Using VASP 6.6.1 at the PBEsol level, we searched for the share of P replaced by As giving MgP4 (P2_1/c) a maximum zone-centre vibration frequency of 368.8 cm⁻¹, within 9.0 cm⁻¹. We can carry out calculations at 12.5, 50, 75 and 100 %, and at no other settings.

Starting at 12.5 %, we obtain 470.2 cm⁻¹. Starting from an extreme setting gave a value above the target. That leaves only the settings on one side, and 75 % comes next, at 373.4 cm⁻¹. This is close enough to 368.8 cm⁻¹, and the search ends after two runs.